**Pressure needed for a given longitudinal speed of sound in TaC (rock salt)**

At what pressure is the longitudinal speed of sound of TaC (rock salt) equal to 6.058 km/s, within 0.008 km/s? PET-OMAD-S calculations in UPET give the answer. The search is limited to 0, 2.5, 5 and 7.5 GPa, as runs at other settings are not possible.

A run at 0 GPa yields 5.934 km/s. Starting at the extreme setting left a value that is too low. Every remaining setting lies on one side. The next run uses 5 GPa and gives 6.041 km/s. Still short of the target after a step in the right direction. At 7.5 GPa the result is 6.083 km/s. Neither neighbour is within the tolerance: 5 GPa and 7.5 GPa bracket 6.058 km/s but both miss. Closest: 5 GPa, at 6.041 km/s. A straight line between the two gives roughly 6.0 GPa.